# Search for the biaxial strain in the (001) plane that gives NaHO (P2_1/m) the wanted mean nearest-neighbour distance

For NaHO (P2_1/m), the biaxial strain in the (001) plane was sought at which the calculated mean nearest-neighbour distance equals 1.421 Å within 0.001 Å. All runs used PBEsol in VASP. Only the settings -2, -1, 0, +1 and +2 % were accessible in the calculations.

Starting at 0 %, the calculation yields 1.419 Å. One value that is too low does not indicate how the setting should change, so +2 % is tried next and gives 1.413 Å. Joining the last two runs by a straight line gives an estimate of about -0.7 %, and the closest setting that can be used, -1 %, gives 1.422 Å. This lies within the tolerance, so the search ends here.